### A search through crystals of space group I4/mmm for a given mean nearest-neighbour distance

Which of 9 crystals of space group I4/mmm has a mean nearest-neighbour distance of 2.47 Å, within 0.03 Å? We calculate the mean nearest-neighbour distance for one candidate at a time. Each run uses r2SCAN+D3(BJ) in VASP 6.6.1. We already have the mean atomic mass of each candidate. The table shows these values.

```
candidate    mean atomic mass (u)
Sb3S3O2                      61.7
BiI2                        154.3
SnF4                         38.9
CuBi2O4                      77.9
HgI                         163.7
Si2Sn                        58.3
Mg2ZnP2                      35.2
Mg2ZnN2                      28.4
Mg3Cu2Cl2O4                  30.4
```

Earlier data on crystals of space group I4/mmm help here. In these, the mean nearest-neighbour distance is mostly larger where the mean atomic mass is higher. This tells us which candidate to try.

Mg3Cu2Cl2O4 is calculated first. Its mean nearest-neighbour distance is 2.13 Å. The result is below the target. The next candidate should have a higher mean atomic mass. We take CuBi2O4, whose mean atomic mass is 77.9 u. It gives 2.17 Å. This is too low. So we pick a crystal with a higher mean atomic mass: BiI2, with 154.3 u. It gives 3.37 Å. The search ends here without a match. Based on the results so far and the rule that guided the search, the wanted crystal should have a mean atomic mass between 77.9 u and 154.3 u. None of the untried candidates has a mean atomic mass in that range. The closest result was that of CuBi2O4, with 2.17 Å. The search took three runs in total.